# Finding a crystal with a chosen minimum direct gap among crystals that contain tin

Which of 15 crystals that contain tin had a minimum direct gap of 1.19 eV, within 0.04 eV? To find out, we calculated the minimum direct gap of one candidate at a time, using LDA in SIESTA. The structures used here came from an earlier relaxation with PBE+D3(BJ).

The table below lists the mean atomic mass of each candidate, which was already known before the search.

\begin{tabular}{lrr}
\hline
candidate & structure & mean atomic mass (u) \\
\hline
ZrSnSe3S & P3m1 & 80 \\
MgCdSnO3 & P4mm & 51 \\
SnS2 & CdI2 type & 61 \\
SnSe2 & CdI2 type & 92 \\
Sn4Se3S5 & P3m1 & 73 \\
CdSnO2 & P4mm & 66 \\
HfSn3Se6S2 & P3m1 & 89 \\
SnO & Cmc2\_1 & 67 \\
MgSnO2 & Imma & 44 \\
ZrSn2Se5S & P3m1 & 84 \\
ZrSnSe2S2 & P3m1 & 72 \\
Pt2Sn2SeS7 & P3m1 & 78 \\
SnSeS & P1 & 77 \\
Sn2SeS3 & Cm & 69 \\
TiSn2S6 & P-3m1 & 53 \\
\hline
\end{tabular}

We used a trend seen in earlier results for crystals that contain tin: those with a higher mean atomic mass mostly had a smaller minimum direct gap. This guided which candidate we picked.

1. The search started with SnO. The calculation gave 1.46 eV.
2. The last value was too high, so we looked for a higher mean atomic mass. With 78 u, Pt2Sn2SeS7 fit, and it gave 1.15 eV.

Since this matched the target of 1.19 eV closely enough, we had found the crystal we wanted.